Finding the biaxial strain in the (100) plane at which NbW2MoSi8 (Cmmm) reaches a target density

Calculations with r2SCAN in VASP 6.6.1 are used to find the biaxial strain in the (100) plane at which the density of NbW2MoSi8 (Cmmm) equals 7.491 g/cm³ to within 0.040 g/cm³. Only the settings -3, -1.5, 0, +1.5 and +3 % were available for the runs.

Starting at 0 %, the calculation gives 7.901 g/cm³.
It is known that stretching a crystal usually lowers its density. With the present value too high, the next run therefore uses +1.5 %, which yields 7.705 g/cm³.
From a straight line through the last two points, about +3.1 % should reach the target. Running at the nearest setting, +3 %, gives 7.516 g/cm³.
This is within the tolerance, so the search ends here.